### Finding the strain along [100] under uniaxial stress for a target mean nearest-neighbour distance in SiGe2Pb (P-4m2)

The task is to find the strain along [100] under uniaxial stress that gives SiGe2Pb (P-4m2) a mean nearest-neighbour distance of 2.4626 Å. The result may differ from the target by 0.0008 Å. Each run uses LDA in CP2K. Runs can be carried out at -1.2, 0, +1.2 and +2.4 % and at no other settings.

The first run is at 0 %. It gives 2.4708 Å. The last value was too high. It is known that stretching a crystal usually moves its atoms apart. We therefore try −1.2 %. With this setting the result is 2.4630 Å. This is within the tolerance of the target. The search stops here.